At which biaxial strain in the (100) plane does BaTi2PbO6 (Pmm2) attain a density of 6.143 g/cm³, within 0.020 g/cm³? The question was addressed by a series of PBE calculations in ABINIT 10.8.3. Of all conceivable settings, runs are possible only at -3, -1.5, 0, +1.5 and +3 %.

The search was started at 0 %, where a value of 6.370 g/cm³ was obtained. As the result is too high and stretching a crystal usually lowers its density, the search was moved accordingly. With +1.5 %, 6.251 g/cm³ was obtained. Joining the last two results by a straight line puts the target at roughly +2.9 %. At +3 %, the nearest available setting, the result was 6.131 g/cm³. With this result inside the tolerance, the search was concluded after three runs.